## Searching point defects in crystals that contain sulfur for a given change in volume per atom

This search looks for a crystal with a change in volume per atom of -0.939 %, within 0.200 %, among 8 point defects in crystals that contain sulfur. The change in volume per atom is calculated with SG4 in VASP 6.6.1, one candidate at a time.

Each candidate has a distance to the site's neighbours from earlier calculations. These values are collected in the following table.

| candidate | crystal structure | defect | mean distance to neighbours (Å) |
|---|---|---|---|
| CdCu2SiS4 | Pmn2_1 | Ag-doped, cell of 32 atoms | 2.4897 |
| BaLaAlS4 | P2_1/m | Sc-doped, cell of 28 atoms | 2.6646 |
| V2AuPdS4 | P-3m1 | Mn-doped, cell of 32 atoms | 2.2670 |
| Mg2AlAgS4 | I-42m | Zn-doped, cell of 40 atoms | 2.3363 |
| PtS | P4_2/mmc | C-doped, cell of 32 atoms | 2.0281 |
| ZnS | P6_3mc | 6.25% Sn | 2.6769 |
| CdAg2SnSe2S2 | Fmm2 | Br-doped, cell of 32 atoms | 2.8894 |
| CdAg2SnSeS3 | Cm | 8.33% Cl | 2.7687 |

Among point defects in crystals that contain sulfur, a larger distance to the site's neighbours mostly goes with a larger change in volume per atom. The search uses this to choose the next candidate.

Candidate one is Ag-doped CdCu2SiS4. It yields -0.620 %. The value exceeds the target. A crystal with a smaller distance to the site's neighbours is chosen next: Mn-doped V2AuPdS4, at 2.2670 Å. It gives -0.818 %. This crystal meets the tolerance. The search among candidates is complete.